The aim of this series is to determine at which biaxial strain in the (010) plane the mean nearest-neighbour distance of Si7Ge4Sn (Cm) reaches 2.363 Å, within 0.002 Å. Calculations with LDA in SIESTA 5.4.2 are used to answer this. It should be noted that results can be obtained only at -3, -2, -1 and 0 %.

The initial run was made at 0 % and produced 2.389 Å.

It is established that stretching a crystal usually moves its atoms apart. Given that the value so far is too high, the next setting to examine is -2 %, and its result is 2.363 Å.

The result is within the tolerance, so no further runs are required.